Looking through crystals that contain lead for the right minimum direct gap

This example shows how to search 10 crystals that contain lead for a minimum direct gap of 2.33 eV, to within 0.10 eV, by calculating the minimum direct gap of one candidate at a time with BLYP in SIESTA. Before these calculations, the crystal structures were relaxed with a different method, PBEsol.

The mean atomic mass is already known for all the candidates. It is listed below.

| candidate | structure | mean atomic mass (u) |
|---|---|---|
| ZnPb6Se7 | R-3m | 132.96 |
| BaZr2PbO6 | Amm2 | 62.30 |
| SrTi2PbO6 | Amm2 | 48.65 |
| SrNb2Pb3O9 | P-3m1 | 69.27 |
| Si4PbC5 | I-4m2 | 37.96 |
| NaPb2BiO6 | P4mm | 74.24 |
| ZrTiPb2O6 | Amm2 | 64.95 |
| SrZr2PbO6 | Amm2 | 57.33 |
| CdPb6Se7 | R-3m | 136.31 |
| CaZr2PbO6 | Amm2 | 52.57 |

We can use earlier results for crystals that contain lead here: those with a higher mean atomic mass mostly have a smaller minimum direct gap, so this guides the choice.

1. The search starts with BaZr2PbO6, for which we obtain 3.37 eV.
2. The result is above the target, so the next candidate should have a higher mean atomic mass. We choose NaPb2BiO6, with 74.24 u, and get 0.70 eV.
3. A straight line through the last two results puts the target at a mean atomic mass of about 66.95 u. Of the crystals left, ZrTiPb2O6 comes nearest, with 64.95 u, and it gives 2.34 eV.

This lies within the tolerance, so we have found our crystal after three runs.